r2SCAN calculations in the unnamed plane-wave code are run one candidate at a time to find which of 11 crystals of three elements has a formation energy of −1.054 eV/atom, within 0.100 eV/atom.

The table below lists the mean nearest-neighbour distance of each candidate, taken from earlier calculations.

| candidate | structure | mean nearest-neighbour distance (Å) |
|---|---|---|
| LuYO3 | Cm | 2.198 |
| HfTa3Si4 | Pmmm | 2.604 |
| MgZn5S6 | Pmm2 | 2.342 |
| Cu2AgRu | P3m1 | 2.579 |
| SrW2O6 | C2/m | 1.966 |
| TaAgPt3 | Cm | 2.748 |
| Zr2RuB | P6_3/mmc | 2.491 |
| InB5P6 | Cm | 2.007 |
| BaZrO3 | cubic perovskite | 2.277 |
| MgGeO3 | R-3 | 1.894 |
| HfSiO4 | P2_1 | 1.720 |

In earlier results for crystals of three elements, crystals with a larger mean nearest-neighbour distance mostly show a higher formation energy, and the candidates are chosen accordingly.

Zr2RuB is the first candidate. Its formation energy is −0.283 eV/atom.

MgZn5S6 follows, as its mean nearest-neighbour distance of 2.342 Å is smaller and the last result was too high. The result is −1.102 eV/atom.

This matches the target of −1.054 eV/atom within the tolerance, and after two runs the crystal sought has been found.